**Searching platinum-doped crystals for a target substitution energy**

The target is a substitution energy of -1.97 eV, with a tolerance of 0.30 eV. We compute candidates from 12 platinum-doped crystals one after the other, using PBEsol in the unnamed plane-wave code.

The following table gives the distance to the site's neighbours of the candidates, as obtained in earlier calculations.

| candidate | crystal structure | defect | mean distance to neighbours (Å) |
|---|---|---|---|
| SiO2 | P4_2/mnm | Pt-doped, cell of 48 atoms | 1.9426 |
| NiPdSiGe | P2_1 | Pt-doped, cell of 32 atoms | 2.6226 |
| MoN | P6_3/mmc | Pt-doped, cell of 32 atoms | 2.3195 |
| HfTiIr2Si4 | Pm | Pt-doped, cell of 32 atoms | 2.6695 |
| NiSi | Pmmn | Pt-doped, cell of 32 atoms | 2.5515 |
| GaNiPdAs | Pmn2_1 | Pt-doped, cell of 32 atoms | 2.6629 |
| TiN | rock salt | Pt-doped, cell of 54 atoms | 2.1786 |
| Hf2Cu | I4/mmm | Pt-doped, −0.8% biaxial strain in the (001) plane, cell of 27 atoms | 2.9105 |
| In3Pd2 | P-3m1 | Pt-doped, cell of 30 atoms | 2.8809 |
| Ni3Cu3Sn2 | Pmm2 | Pt-doped, cell of 32 atoms | 2.6958 |
| In7Pd3 | Im-3m | Pt-doped, cell of 40 atoms | 2.7881 |
| InNi3 | Cu3Au type | Pt-doped, cell of 32 atoms | 2.6622 |

Among platinum-doped crystals, a larger distance to the site's neighbours has mostly gone together with a lower substitution energy in earlier results, and the search makes use of this.

We start with Pt-doped HfTiIr2Si4. The calculation gives -0.09 eV. To lower the result, we pick Pt-doped In7Pd3, whose distance to the site's neighbours is larger at 2.7881 Å. The calculation gives -0.09 eV. Too high. Next comes Pt-doped Hf2Cu, with a larger distance to the site's neighbours of 2.9105 Å. We obtain -1.85 eV. That is within the tolerance, so the search has found its crystal.